Screening crystals of space group Pm that contain silicon for a specified maximum atomic spin moment

The question in this section is which of 10 crystals of space group Pm that contain silicon has a maximum atomic spin moment of 0.340 μB, to within 0.020 μB. The maximum atomic spin moment was calculated one candidate at a time with PBE in GPAW 26.7.0. Earlier calculations give the density of states near the Fermi level for every candidate, as shown in the following table.

| candidate | DOS within 0.2 eV of the Fermi level (states/eV per atom) |
|---|---|
| HfV2WSi4 | 0.721 |
| CoNiRu2Si4 | 0.307 |
| CoRu3Si4 | 0.625 |
| VCoPt2Si4 | 0.556 |
| Co3IrSi4 | 0.402 |
| CoPd5SiGe2 | 0.524 |
| V2NiPt3Si2 | 0.782 |
| HfV3Si3Ge | 0.849 |
| Co2Ni2PtSi3 | 0.682 |
| Hf3MoSi4 | 0.481 |

Previous results indicate that, for crystals of space group Pm that contain silicon, those with a higher density of states near the Fermi level tend to have a larger maximum atomic spin moment as well. I used this to select the candidates.

I began with HfV2WSi4, which gives 0.599 μB.

The value is above the target, so the next candidate has a lower density of states near the Fermi level. This is CoPd5SiGe2 (0.524 states/eV per atom), which gives 1.102 μB.

This is further from the target than before, despite the density of states near the Fermi level of CoPd5SiGe2, so the density of states near the Fermi level alone cannot guide the search. I carried on nonetheless. Since the result is too high, I moved to CoNiRu2Si4, whose density of states near the Fermi level is lower at 0.307 states/eV per atom, and this gives 0.348 μB.

This lies close enough to the target of 0.340 μB, so the search ended with this crystal after three runs.